**Determination of the biaxial strain in the (0001) plane that yields a prescribed minimum direct gap in B (R-3m)**

A sequence of runs with r2SCAN0 in VASP is carried out to identify the biaxial strain in the (0001) plane at which the minimum direct gap of B (R-3m) equals 2.87 eV within 0.03 eV. The calculations were carried out on structures that had already been relaxed with PBEsol. The settings considered here are restricted to -3, -2, -1 and 0 %.

At 0 %, a value of 3.07 eV is obtained.
Since the result at the outermost setting already exceeded the target, only settings on one side were left. The calculation was then repeated with −2 %, which gave 2.65 eV.
A linear estimate from the last two runs places the target near −1.0 %. The closest setting available is −1 %, and it yields 2.87 eV.
This lies within the tolerance, and the search was concluded after three runs.